This search looks among 10 crystals that contain gold for a minimum direct gap of 0.8 eV, within 0.1 eV, calculating one candidate at a time with PBE in GPAW 26.7.0. Before these calculations, all structures were relaxed with r2SCAN. Below, the known mean atomic mass is given for each candidate.

```
candidate           mean atomic mass (u)
Cs4Au6S5 (P31m)                      125
AuTeI (P2_1/c)                       150
Rb3AuO (Pm-3m)                        94
Cs3AuSe (P6_3/mmc)                   135
Cs3AuS (P6_3/mmc)                    126
K3AuO (Pm-3m)                         66
Cs3AuTe (P6_3/mmc)                   145
CsAuSe (Cmcm)                        136
NaAu3S2 (C2/m)                       113
Au2O3 (Fdd2)                          88
```

For crystals that contain gold, earlier results indicate that the minimum direct gap is mostly larger where the mean atomic mass is higher, which informs the choice of candidate.

The first candidate is Cs3AuTe, with a minimum direct gap of 2.0 eV. Au2O3 follows, as its mean atomic mass of 88 u is lower and the last result was too high. The result is 1.2 eV. From a linear estimate through the last two results, the target lies near a mean atomic mass of 60 u. The closest remaining candidate is K3AuO, at 66 u, giving 0.6 eV. Across three runs, the search did not find the wanted crystal. Going by the results and the guiding rule, its mean atomic mass ought to be between 66 u and 88 u. None of the untried candidates is in that range. The closest result came from K3AuO, at 0.6 eV.